At which biaxial strain in the (0001) plane does SnC (P6_3mc) reach a band gap of 0.87 eV, within 0.02 eV? We settle this with LDA calculations done in SIESTA. Before these calculations, the structures had already been relaxed with r2SCAN. We can run the calculation at 0, +1, +2 and +3 %, but not at settings between these values.

The search begins at +1 %, with a result of 1.03 eV. Too high, and with one run we do not know in which direction to change the setting. The second run, at +3 %, gives 0.70 eV. From a linear estimate through the last two points, the target lies near +2.0 %. We ran the closest available setting, +2 %, and obtained 0.87 eV. The value is within the tolerance, and we stopped the search at this point, after three runs in total.